Using PBE+D3(BJ) in VASP, we calculated the density of one candidate at a time, looking among 10 crystals of space group Cm for a value of 2.524 g/cm³ within 0.100 g/cm³. Before any runs were made, the mean atomic mass of every candidate was available, and the table listed it.

| candidate | mean atomic mass (u) |
|---|---|
| TaMoSe4 | 98.8 |
| Ga2Sb2Te3Se3 | 100.3 |
| ZrHf3Se2S6 | 81.4 |
| TaW3TeS7 | 90.4 |
| BiAs3Te5Se | 115.1 |
| Al2B4P3N3 | 19.3 |
| Ga2In2TeS3 | 74.1 |
| TaNbS4 | 67.0 |
| In4Te3S3 | 93.8 |
| Bi2Sb2TeSe2S3 | 104.3 |

For crystals of space group Cm, earlier results indicated that a higher mean atomic mass mostly went with a higher density. We used this to choose among the candidates.

1. Starting with TaNbS4, we found a density of 5.972 g/cm³.
2. The last value exceeded the target, so Al2B4P3N3, with its lower mean atomic mass of 19.3 u, was calculated next, giving 2.523 g/cm³.

This crystal fell within the tolerance, so the search was complete after two runs.